## Screening crystals of three elements for a target effective electron mass

Among 10 crystals of three elements, the aim is an effective electron mass of 0.78 mₑ within 0.05 mₑ. Candidates are calculated one after another with RPBE in SIESTA 5.4.2. Before these calculations, all structures had been relaxed with PBE.

Earlier calculations give the following values of minimum direct gap for the candidates.

```
candidate  structure  minimum direct gap (eV)
Al2AsP            Pm                    1.492
Sc5InN6         C2/m                    1.296
Si5SnC6         P3m1                    2.471
Al2In5N7        R-3m                    0.654
LaSbO3        P2_1/m                    2.054
LaLuO3        P2_1/m                    4.177
NbAsO5        P4/nmm                    3.047
Mg5ZnO6         P2/m                    3.748
HfWO5         Pmn2_1                    0.909
Li2ZrO3         C2/c                    3.889
```

Guiding the choice is a trend seen in earlier results for crystals of three elements: a larger minimum direct gap mostly goes with a larger effective electron mass.

First comes LaSbO3, whose effective electron mass comes out as 2.12 mₑ.

For HfWO5, chosen for its smaller minimum direct gap of 0.909 eV after a result that was too high, the calculation gives 0.76 mₑ.

Since the result falls within the tolerance of the target, this crystal is the answer and the search ends.